For Mg2SiO4 (Pnma), the task is to find the pressure at which the lattice parameter a comes to 10.175 Å, give or take 0.020 Å. The runs were done with PBE in VASP. Since the calculations can only be done at 0, 2.5, 5 and 7.5 GPa, the question really comes down to which of these settings gets closest.

A first run at 2.5 GPa gives 10.215 Å. The current result is too high, and pressure usually shortens the lattice parameters. Putting those two together, the next setting to try was 5 GPa. It gave 10.133 Å. Neither 2.5 GPa nor 5 GPa gives a value within the tolerance, although the target of 10.175 Å lies between their results and they are adjacent settings. The closest is 2.5 GPa, with 10.215 Å. A linear estimate places the target at about 3.7 GPa.